For Pb4SeS3 (Pmmm), the task is to tune the share of S replaced by Te until the bulk modulus is 45.14 GPa, within 0.50 GPa. Each setting is calculated with PBEsol in CP2K. The setup allows runs at 0, 33.3, 66.7 and 100 % only, and nothing in between.

The search begins at 0 %, with a result of 55.56 GPa. The first run already used the setting at the end of the range, and its value came out too high. Only settings on one side remain, so the next run used 33.3 %, which gave 50.99 GPa. From a linear estimate through the last two points, the target lies near 76 %. We ran the closest available setting, 66.7 %, and obtained 46.98 GPa. The last step went the right way but not far enough, so the next run is at 100 %, further on. It gives 45.23 GPa. This lies close enough to the target value of 45.14 GPa, so no further runs are needed.